At what pressure does GaN (P6_3/mmc) attain a minimum direct gap of 2.756 eV, to within 0.005 eV? Calculations with HSE06@PBE in GPAW are used to answer this. Structural relaxation was carried out beforehand with a different method, rVV10. Within this study, a crystal can be evaluated at 0, 1.5, 3, 4.5 and 6 GPa only.

Starting at 0 GPa, one obtains 2.718 eV. The first run used the extreme setting, and the value it gave is too low. Only settings on one side of the range remain, so 1.5 GPa is tried next. It gives 2.726 eV. According to a linear estimate based on the last two runs, the target should be met at about 7.1 GPa. At 6 GPa, the nearest setting that can be used, the result is 2.822 eV. Drawing a straight line through the two most recent points, one expects the target at roughly 2.9 GPa. The run at 3 GPa, the nearest available setting, gives 2.755 eV. The target of 2.756 eV is thereby met within the tolerance, and the search stops here.